Our question is this: which pressure brings the density of ReWSe4 (P-6m2) to 10.067 g/cm³, to within 0.020 g/cm³? To find out, we run calculations with PBE+D3(BJ) in the unnamed code. We can only run the calculations at the following settings: 0, 0.5, 1 and 2 GPa. Values in between are not available.

The calculation at 0.5 GPa comes first and gives 9.828 g/cm³. So far the value is too low. Here some physics helps: pressure raises the density. Following that, we try 2 GPa and get 10.076 g/cm³. This falls within the tolerance, so the search is finished. Interpolating between the runs, the value would be exactly 10.067 g/cm³ at about 1.946 GPa.